We search 10 crystals that contain potassium for a crystal with a maximum zone-centre phonon frequency without LO shift of 2216.59 cm⁻¹, accepting deviations up to 70.00 cm⁻¹. Each candidate is calculated separately with SevenNet-l3i5+D3(BJ) in SevenNet. The table below gives, for each candidate, the volume per atom obtained in earlier calculations.

| candidate | volume per atom (Å³) |
|---|---|
| KN3 (P4/mmm) | 17.2 |
| KLiTa2O6 (R3) | 12.4 |
| KNbS3 (R3m) | 23.0 |
| K2CdBr2F2 (P4/mmm) | 27.2 |
| K2CdCl2F2 (P4/mmm) | 25.5 |
| KCdHCO3 (P-6m2) | 13.6 |
| KLaZr2O6 (Amm2) | 14.5 |
| KNbCl6 (F-43m) | 29.8 |
| K2CdI2F2 (P4/mmm) | 30.2 |
| KNaH2O2 (Pm) | 13.3 |

For crystals that contain potassium, earlier results indicate that a larger volume per atom mostly comes with a lower maximum zone-centre phonon frequency without LO shift, so the next candidate is picked accordingly. The first candidate is KNbCl6, for which the maximum zone-centre phonon frequency without LO shift comes out as 360.00 cm⁻¹. This is too low, so the next candidate should have a smaller volume per atom. We choose KN3, whose volume per atom is 17.2 Å³, and obtain 2201.17 cm⁻¹. This lies within the tolerance around the target of 2216.59 cm⁻¹, so this crystal is the one sought, found after two runs.